The volume per atom of Cu3Au3Sn2 (Amm2) is to be brought to 17.377 Å³, within 0.006 Å³, by choosing the strain along [010] under uniaxial stress. PET-OMat-S calculations in UPET 0.3.1 are used. The possible settings are -4.5, -3, -1.5 and 0 %. Values between them were not calculated.

The first run is made at 0 %. The result is 17.511 Å³.

The last result was too high. In general, stretching a crystal usually gives it more volume. This led to -3 % as the next setting, with a result of 17.391 Å³.

The last step went the right way but not far enough. The next run is at -4.5 %, further on. It gives 17.377 Å³.

The value is within the tolerance of the target, so the search stopped.

Each run described above is listed below. The rows follow the order of the runs.

```
strain (%)  volume per atom (Å³)
0                         17.511
-3                        17.391
-4.5                      17.377
```